This section finds the pressure at which the density of ZrHfMo4 (F-43m) comes to 10.269 g/cm³, within 0.030 g/cm³, using calculations with MACE-MPA-0 in MACE 0.3.16. Calculations are available only at 0, 5, 10 and 15 GPa.

The calculation at 15 GPa, the first in the series, gives 10.656 g/cm³. So far the value is too high. It is known that pressure raises the density, and this points to 5 GPa as the next setting. The calculation there gives 10.249 g/cm³. This meets the target of 10.269 g/cm³ within the tolerance, which ends the search. By interpolation between the runs, the setting for exactly 10.269 g/cm³ is about 5.49 GPa.